We searched for the strain along [110] under uniaxial stress that gave Mg2Al5 (I4/mmm) a uniaxial stress of 1.4 GPa, within 0.2 GPa. The calculations used PET-OMAD-S in UPET. Runs were possible only at -2.4, -1.2, +1.2 and +2.4 %.

The search began at +1.2 %, which gave 0.7 GPa. So far the result was too low. It is known that more stretching needs more tensile stress. That pointed to +2.4 % as the next setting. The run gave 1.4 GPa. The result was close enough to the target of 1.4 GPa. The search ended after two runs.